For Bi2Sb2Te3S3 (R3m), we seek the biaxial strain in the (001) plane at which the minimum direct gap comes to 0.44 eV within 0.01 eV, using r2SCAN+D3(BJ) calculations in VASP 6.6.1. Geometries come from a separate, earlier relaxation with PBE+D3(BJ). Calculations are available only at 0, +1, +2 and +3 %, so the answer must be chosen from these settings.

Starting at 0 % gives 0.49 eV.

The value from the first run, made at a limiting setting, exceeds the target. The search therefore continues on the only side left, where +1 % gives 0.45 eV.

The target of 0.44 eV is thereby reached within the tolerance, after two runs in total.